# Candidates among crystals that contain aluminium for a specified bulk modulus

This brief looks among 13 crystals that contain aluminium for one with a bulk modulus of 117.34 GPa, with a tolerance of 7.00 GPa. Runs use PBEsol in Quantum ESPRESSO 7.5, one candidate at a time.

Earlier calculations supply the following formation energies for the candidates.

| candidate | structure | formation energy (eV/atom) |
|---|---|---|
| AlGa2SbP2 | I-4m2 | -0.31 |
| YSc2AlN4 | Cm | -1.74 |
| NbAlO4 | C2/c | -2.86 |
| AlIn2N3 | I-4m2 | -0.46 |
| Al2GaSbP2 | Imm2 | -0.34 |
| Al4Ni3Rh | Im-3m | -0.73 |
| Al2PN | R3m | -0.70 |
| Al2Cu | Cmcm | -0.06 |
| Al3P2N | P3m1 | -0.59 |
| NbAlRu2 | P4/mmm | -0.57 |
| Al2GaP3 | P3m1 | -0.52 |
| Al3SbAs2 | I-4m2 | -0.31 |
| AlGa2SbP2 | Cm | -0.31 |

Guide for the choice: in earlier results for crystals that contain aluminium, crystals with a higher formation energy have mostly had a lower bulk modulus.

I start with Al4Ni3Rh, which gives 181.05 GPa.

That is too high, so I turn to a crystal with a higher formation energy: Al2Cu, at -0.06 eV/atom. It gives 107.87 GPa.

Below the target, so the next candidate should have a lower formation energy. AlGa2SbP2 (I-4m2), at -0.31 eV/atom, gives 72.90 GPa.

The result of AlGa2SbP2 (I-4m2) moved away from the target, against the rule of thumb, so the formation energy is not all that counts. Since the value falls short, I move to a lower formation energy and choose Al2PN (-0.70 eV/atom). The result is 112.88 GPa.

That puts it within the tolerance of the target, so this is the crystal sought, found after four runs.